# Which share of Mg replaced by Cd gives MgO (rock salt) the longitudinal speed of sound we want?

The task is to find the share of Mg replaced by Cd at which MgO (rock salt) has a longitudinal speed of sound of 6.474 km/s, within 0.200 km/s, using PBEsol calculations in VASP. Here the choice is restricted: a run can be set up at 0, 25, 50, 75 and 100 %, but nowhere else.

A first calculation is made at 100 %. It returns 5.088 km/s.

A shortfall at the very edge of the range tells us where not to look. The search therefore continues on the one remaining side with 75 %, which returns 5.627 km/s.

By a linear estimate from the last two runs, the target lies near 36 %. The run at 25 %, the nearest setting available, gives 7.506 km/s.

The last two points, joined by a straight line, suggest about 52 %. Taking the nearest setting, 50 %, the result is 6.361 km/s.

That is within the tolerance, so the search ends after four runs.